**Search among crystals of four elements for a target effective electron mass**

To find which of 12 crystals of four elements reaches an effective electron mass of 0.649 mₑ within 0.020 mₑ, the effective electron mass is calculated for one candidate after another with PBEsol in FLEUR. Structure relaxation was done separately, with PBE, before these calculations. Earlier calculations give the band gap of each candidate:

| candidate | structure | band gap (eV) |
|---|---|---|
| Cs2Li2BrCl3 | P-4m2 | 4.42 |
| YScAl2N4 | Cmmm | 0.74 |
| ScInCu2O4 | P-3m1 | 0.56 |
| TiSnPb2O6 | Fm-3m | 2.47 |
| Ba2HfTiO6 | Fm-3m | 2.38 |
| Li2GaInO4 | P-3m1 | 1.96 |
| Tl2SnPbI6 | P4/m | 1.03 |
| ScAlGaN3 | Imm2 | 1.59 |
| GaInHgTe4 | I-4 | 0.53 |
| La2CrAlO6 | R-3 | 1.66 |
| Sc6AlInN8 | Pmmm | 0.46 |
| YAl2InN4 | Cmmm | 0.78 |

Among crystals of four elements, a larger band gap mostly goes with a larger effective electron mass, according to earlier results. The search uses this. Starting with Tl2SnPbI6 gives an effective electron mass of 0.158 mₑ. Too low. The next choice is Ba2HfTiO6, whose band gap is larger at 2.38 eV. It yields 0.649 mₑ. This crystal meets the criterion, so no further candidates are checked.